# Among crystals of three elements: finding a crystal with a given longitudinal speed of sound

Among 12 crystals of three elements, we looked for one with a longitudinal speed of sound of 5.512 km/s, within 0.200 km/s. The longitudinal speed of sound was calculated with MACE-MPA-0 in MACE, candidate by candidate.

The mean nearest-neighbour distance of every candidate was already known from earlier calculations. Here they are.

| candidate | mean nearest-neighbour distance (Å) |
|---|---|
| Pd5PtSn8 (P2/m) | 2.752 |
| FeGePb (Pbcm) | 2.667 |
| Al2CuPt (P2/m) | 2.611 |
| Fe12PdPt3 (I4/mmm) | 2.634 |
| ZrTa3Si4 (Cmc2_1) | 2.508 |
| Mo3Si4Ge2 (Fmm2) | 2.604 |
| Mg2TeSe (R3m) | 2.660 |
| VMoN2 (R-3m) | 2.096 |
| In3AgAu (C2) | 2.881 |
| TaV6N7 (R-3) | 1.981 |
| NaSbO3 (cubic perovskite) | 2.147 |
| GaIn5N6 (Pmm2) | 2.112 |

We relied on a trend seen in crystals of three elements. Where the mean nearest-neighbour distance was larger, the longitudinal speed of sound was mostly lower. The next candidate was picked on that basis.

1. The search began with VMoN2, which gave 6.958 km/s.
2. Above the target. A crystal with a larger mean nearest-neighbour distance was needed. We took ZrTa3Si4 (2.508 Å), which gave 5.575 km/s.

This crystal met the target of 5.512 km/s. The search ended.